The question was which of 10 crystals of two elements has a mean nearest-neighbour distance of 2.2116 Å, within 0.0400 Å. We calculated the mean nearest-neighbour distance for one candidate at a time with PBE in VASP.

The mean atomic mass was already known for every candidate and is listed below.

```
candidate           mean atomic mass (u)
TiO2 (R32)                         26.62
TiAu (P4/nmm)                     122.42
Co2Ge (Pnma)                       63.50
MoO2 (I4_1md)                      42.65
FeCo (P2_1/m)                      57.39
NiS (wurtzite)                     45.38
RuSi2 (fluorite)                   52.41
TaCd3 (Cu3Au type)                129.55
Cu3Ir (R-3m)                       95.71
Sc2Al (P6_3/mmc)                   38.96
```

For crystals of two elements, earlier results indicated that the mean nearest-neighbour distance is mostly larger where the mean atomic mass is higher. The choice was guided by this.

The search began with MoO2. Its mean nearest-neighbour distance was 1.9812 Å.

This was too low, so a crystal with a higher mean atomic mass came next: Co2Ge, whose mean atomic mass is 63.50 u. It gave 2.3740 Å.

From a linear estimate through the last two results, the target lay near a mean atomic mass of 54.88 u. Of the candidates left, RuSi2 came closest with 52.41 u. It gave 2.4582 Å.

The result of RuSi2 moved away from the target despite its mean atomic mass, so the rule of thumb did not hold here. We continued. Since the result was too high, we chose NiS, with a lower mean atomic mass (45.38 u). Its result was 2.1863 Å.

It was within the tolerance, so this crystal was the one sought and the search stopped.